## Search for a given longitudinal speed of sound among crystals that contain sodium

Among 8 crystals that contain sodium, one is sought whose longitudinal speed of sound equals 4.1 km/s, to within 0.1 km/s. Candidates are calculated one after another with PBE, using VASP. The table below gives the mean atomic mass, known in advance, for every candidate.

```
candidate	mean atomic mass (u)
NaLaPI (P4/mmm)	80
NaLaAsI (P4/mmm)	91
NaLaBiI (P4/mmm)	124
NaLi3Br4 (Pm-3m)	45
Na2LiRh3O6 (C2/m)	38
Na6SbPS8 (P-4)	34
NaLiN2O6 (R-3)	15
NaLaSbI (P4/mmm)	103
```

Earlier results for crystals that contain sodium show that those with a higher mean atomic mass mostly have a lower longitudinal speed of sound, and this tendency guides the choice of candidates. The first calculation concerns Na2LiRh3O6 and yields a longitudinal speed of sound of 5.8 km/s. Because this value is above the target, the next calculation concerns NaLaSbI, whose mean atomic mass is higher, at 103 u. It returns 3.5 km/s. The last two results, taken along a straight line, suggest a mean atomic mass near 86 u. Among those not yet calculated, NaLaAsI comes closest at 91 u. Its result is 3.8 km/s. A linear estimate from the last two results puts the target near a mean atomic mass of 79 u. Of the candidates still available, NaLaPI, at 80 u, is closest, and its calculation yields 4.1 km/s. With this value the search is complete, as this crystal meets the requirement.